Among 14 crystals of two elements, a crystal with a density of 8.093 g/cm³, within 0.500 g/cm³, was sought by calculating the density of one candidate after another with LDA in VASP.

The table below gives the known mean atomic mass of every candidate.

| candidate | mean atomic mass (u) |
|---|---|
| SrIr2 (cubic Laves) | 157.4 |
| TiH2 (I4/mmm) | 16.6 |
| CuSn (NiAs type) | 91.1 |
| LiCl (zinc blende) | 21.2 |
| CuCl (wurtzite) | 49.5 |
| Al2Pt (antifluorite) | 83.0 |
| BaO (P6_3/mmc) | 76.7 |
| ZnS (wurtzite) | 48.7 |
| TiSi (Cmmm) | 38.0 |
| Ca3Mg (P-6m2) | 36.1 |
| CaO (P6_3/mmc) | 28.0 |
| ZrCu2 (P4/mmm) | 72.8 |
| NbB2 (P6/mmm) | 38.2 |
| PdOs (CsCl type) | 148.3 |

In earlier results for crystals of two elements, the mean atomic mass and the density mostly rise together, and this relation guided which candidate came next. A calculation for ZnS, the first candidate, yields 4.301 g/cm³. As the value is below the target, CuSn is chosen next for its higher mean atomic mass of 91.1 u, and it gives 8.516 g/cm³. This crystal is therefore the one that was sought, and the search ended there.